## Search among crystals of space group P3m1 that contain oxygen for a target volume per atom

A crystal with a volume per atom of 12.75 Å³, within 0.10 Å³, is sought among 14 crystals of space group P3m1 that contain oxygen. One candidate at a time is calculated with MACE-MPA-0 in MACE. Below, each candidate is listed with its known mean atomic mass.

| candidate | mean atomic mass (u) |
|---|---|
| MgBe3O4 | 14.42 |
| Sr3ZrRuSnO9 | 47.86 |
| Sr3ZrTiRuO9 | 43.13 |
| CaZn5O6 | 38.58 |
| LaY2TiO6 | 46.06 |
| GaCdCuO3 | 48.95 |
| ZrNbGeO6 | 39.19 |
| ZrNbSiO6 | 34.25 |
| LiCuO2 | 25.62 |
| Mg3MnZn2O6 | 29.55 |
| ZrNbSnO6 | 44.31 |
| LaYGa2O6 | 46.33 |
| Mg4SiGeO8 | 23.28 |
| BaSr2Ti3O9 | 40.01 |

Earlier results for crystals of space group P3m1 that contain oxygen show that those with a higher mean atomic mass mostly have a larger volume per atom. This guides the choice among the candidates.

The first candidate is ZrNbGeO6, with a volume per atom of 11.71 Å³. Too low a result calls for a higher mean atomic mass. The candidate LaY2TiO6, at 46.06 u, gives 13.59 Å³. The last two results, joined by a straight line, point to a mean atomic mass of about 42.99 u. Sr3ZrTiRuO9 is nearest among those left (43.13 u) and gives 13.19 Å³. A linear estimate from the last two results places the target near a mean atomic mass of 39.91 u. The closest remaining candidate is BaSr2Ti3O9, at 40.01 u, which gives 12.73 Å³. This crystal is the one that was sought. Its value matches the target of 12.75 Å³ within the tolerance.